### Adjusting the biaxial strain in the (010) plane to reach a set strain normal to the plane in Mg3ZnS4 (C2/m)

Using PET-OMat-S in UPET, we determined the biaxial strain in the (010) plane required for the strain normal to the plane of Mg3ZnS4 (C2/m) to equal 0.8 % within 0.1 %. Runs are available at -2.4, -1.2, +1.2 and +2.4 % and at no other settings.

The search started at −2.4 %, where the value obtained was 1.6 %.

The next setting, −1.2 %, was selected on physical grounds: the value so far was too high, and a crystal that is stretched in a plane usually gets thinner across it. This run gave 0.8 %.

With this value inside the tolerance, the search was concluded.